Using VASP 6.6.1 with r2SCAN, we looked for the biaxial strain in the (0001) plane at which TiWSiC (R3m) attains an in-plane stress of -2.46 GPa, accepting results within 0.50 GPa. Runs are available at -2.4, -1.2, +1.2 and +2.4 % and at no other settings.

At -2.4 %, the starting point, the result is -4.59 GPa. The value so far is too low. Since more stretching needs more tensile stress, the next run moved to -1.2 %, which gave -2.29 GPa. This is close enough to -2.46 GPa to satisfy the tolerance, and the search stops at this point. For exactly -2.46 GPa, interpolating between the runs gives a setting of about -1.29 %.